The task is to find the pressure that brings the mean nearest-neighbour distance of CoAg (R-3m) to 2.7095 Å, within 0.0030 Å. Each run uses EAM in LAMMPS. Runs are possible at 0, 3, 6, 9 and 12 GPa only.

The initial setting is 0 GPa, and the result is 2.7189 Å.

So far the result is too high, and pressure usually brings the atoms closer together. The next run therefore uses 3 GPa and yields 2.7022 Å.

The settings 0 GPa and 3 GPa are neighbours, and the target of 2.7095 Å lies between their results, but neither result falls within the tolerance. The closest is 3 GPa, with 2.7022 Å. A straight line between the two results reaches the target at about 1.7 GPa.